Our goal is a crystal with a density of 4.40 g/cm³, within 0.30 g/cm³, chosen from 9 crystals of space group F-43m. The calculations use PBE in the unnamed code, and we run them for one candidate at a time.

For each candidate, the mean atomic mass is already available. The table below lists it.

| candidate | mean atomic mass (u) |
|---|---|
| Mg5Se | 33.4 |
| RhH6 | 15.6 |
| Si5N | 25.7 |
| MgO5 | 17.4 |
| ZnBe3Se4 | 51.0 |
| PtIr4 | 192.8 |
| Mg2Se | 42.5 |
| Na4CdIr | 66.1 |
| Cu5Mo | 68.9 |

Among crystals of space group F-43m, a higher mean atomic mass mostly goes together with a higher density, as earlier results show. This gives us a useful hint for choosing the next candidate. Our first choice is ZnBe3Se4, and the calculation gives 2.89 g/cm³. Too low, so next comes Cu5Mo with a higher mean atomic mass of 68.9 u, giving 8.90 g/cm³. A linear estimate from the last two results suggests a mean atomic mass of about 55.5 u. Among the crystals still left, Na4CdIr is nearest, at 66.1 u. Its result is 5.17 g/cm³. The search has now run its course without finding the crystal it was looking for. Based on the results and the rule we followed, the mean atomic mass of that crystal should lie between 51.0 u and 66.1 u. The remaining candidates all lie outside this range. For reference, the closest result was that of Na4CdIr, at 5.17 g/cm³.